The aim is to find, among 10 crystals that contain indium, one with a band gap of 5.4 eV within 0.1 eV. Candidates are calculated one after the other with HSE06 in VASP. Before these calculations, all structures had been relaxed with r2SCAN.

The mean atomic mass of each candidate is already known and is listed below.

| candidate | structure | mean atomic mass (u) |
|---|---|---|
| VIn3O6 | R3 | 49.1 |
| Y3Sc2InN6 | P2/m | 46.3 |
| In3AgSe2N2 | P-4m2 | 79.8 |
| In5As3P2 | Imm2 | 86.1 |
| In2HgTe4 | I-4 | 134.4 |
| Al2InAs3 | P3m1 | 65.6 |
| ScInO3 | P6_3/mmc | 41.6 |
| In2NiO4 | I4/mmm | 50.3 |
| Sc3InO6 | Pc | 34.6 |
| InNiSb | half-Heusler | 98.4 |

Among crystals that contain indium, a higher mean atomic mass has mostly gone with a smaller band gap in earlier results, and the search uses this as a guide.

1. The first candidate is InNiSb, with a band gap of 0.0 eV.
2. The result falls short of the target. The next candidate therefore has a lower mean atomic mass: Sc3InO6 (34.6 u), which gives 5.4 eV.

This crystal meets the target of 5.4 eV within the tolerance, and the search stops.